Goal: among 13 crystals that contain palladium, find one with a maximum zone-centre phonon frequency without LO shift of 358.4 cm⁻¹ within 6.0 cm⁻¹. The maximum zone-centre phonon frequency without LO shift is computed with MACE-MPA-0 in MACE 0.3.16 for one candidate after another. Earlier calculations give the mean nearest-neighbour distance for each candidate, as follows.

```
candidate    structure  mean nearest-neighbour distance (Å)
Co3Pd3PtW        P-4m2                               2.6105
Ni3PdSi8        P4/mmm                               2.3733
TiCdPd2         P4/mmm                               2.7487
CdPdO2          P4/mmm                               2.1573
Ni3Pd             Cmmm                               2.5752
Co3Ni3Pd2           Pm                               2.5084
Pd2Pt2SiGe3         Pm                               2.4879
Fe2Co3Ni2Pd       Pmm2                               2.5183
CoPd5Si2Ge          Pm                               2.4114
PdPt3TeS3           Pm                               2.3756
ZnNiPd2         P4/mmm                               2.6231
Ni5Pd2Pt          Cmmm                               2.5810
NiAuPd2Si4          Pm                               2.4051
```

Earlier results for crystals that contain palladium show that those with a larger mean nearest-neighbour distance mostly have a lower maximum zone-centre phonon frequency without LO shift. This relation guides the choice among the candidates.

For CdPdO2, the first candidate, I get 573.3 cm⁻¹.

That is too high, so the next candidate should have a larger mean nearest-neighbour distance. I chose Co3Ni3Pd2, whose mean nearest-neighbour distance is 2.5084 Å. It gives 259.5 cm⁻¹.

The straight line through the last two results meets the target near a mean nearest-neighbour distance of 2.3977 Å, so I ran NiAuPd2Si4, whose mean nearest-neighbour distance of 2.4051 Å is the closest left. It gives 347.4 cm⁻¹.

From the last two runs, a straight line reaches the target at a mean nearest-neighbour distance of about 2.3922 Å. I took PdPt3TeS3 (2.3756 Å), the nearest one left, and got 353.3 cm⁻¹.

That is within tolerance of the target, so this is the crystal the search was for.